### Picking a crystal by its maximum atomic spin moment from crystals that contain palladium

The goal is a maximum atomic spin moment of 2.7 μB, to within 0.1 μB, among 11 crystals that contain palladium. Candidates are calculated one after another with WC in SIESTA 5.4.2. Before the property calculations, each structure was relaxed with PBEsol.

Previous calculations provide the density of states near the Fermi level for each candidate, shown in the table.

| candidate | structure | DOS within 0.2 eV of the Fermi level (states/eV per atom) |
|---|---|---|
| Ni3Pd | R-3m | 1.61 |
| MnFeNi3Pd3 | Pmmm | 0.66 |
| CoPd4PtSi3 | Pm | 0.46 |
| Ni3Pd | Imm2 | 1.94 |
| Fe3Co2Pd | P4/mmm | 0.64 |
| Fe3Pd | Immm | 0.76 |
| CoNiPd2 | Pmm2 | 1.04 |
| Mn3Pd3AsP2 | P-6 | 0.65 |
| Co2AgPd | P2/m | 1.17 |
| Co3Pd | P-6m2 | 0.98 |
| Ni3Pd4 | R-3m | 1.61 |

Among crystals that contain palladium, a higher density of states near the Fermi level has mostly gone with a smaller maximum atomic spin moment in earlier results, and the search uses this. CoNiPd2 comes first and gives 2.0 μB. The value falls short of the target, so the next candidate has a lower density of states near the Fermi level. Fe3Pd, at 0.76 states/eV per atom, gives 2.8 μB. It meets the target 2.7 μB, and the search ends with this crystal.